Which biaxial strain in the (001) plane gives YScV2O8 (I-4) the wanted mean nearest-neighbour distance

For YScV2O8 (I-4), the biaxial strain in the (001) plane is changed until the mean nearest-neighbour distance comes to 1.8034 Å, within 0.0010 Å. Method: PBEsol. Program: the unnamed code. Runs are available only at -1.5, -0.75, 0, +0.75 and +1.5 %.

Run 1 at 0 % gives 1.8145 Å. Current value: too high. It is known that stretching a crystal usually moves its atoms apart. That points to -0.75 %, which gives 1.8090 Å.

A straight line through the two latest runs meets the target at about -1.51 %. At -1.5 %, the nearest setting, the run gives 1.8036 Å. That is close enough to 1.8034 Å. Search done after three runs.